# Finding the thickness of a film with (100) faces that gives LaMnAs (P4/nmm) a set maximum atomic spin moment

The thickness of a film with (100) faces is sought at which the maximum atomic spin moment of LaMnAs (P4/nmm) comes to 2.3 μB (tolerance 0.1 μB). Method: PBEsol in the unnamed code. Runs can be made at 4, 6, 8 and 10 Å only.

The run at 8 Å comes out at 1.8 μB. The value falls short of the target. A second run at 10 Å, to find the direction, gives 2.4 μB. The target of 2.3 μB is met within the tolerance, and the search stops here.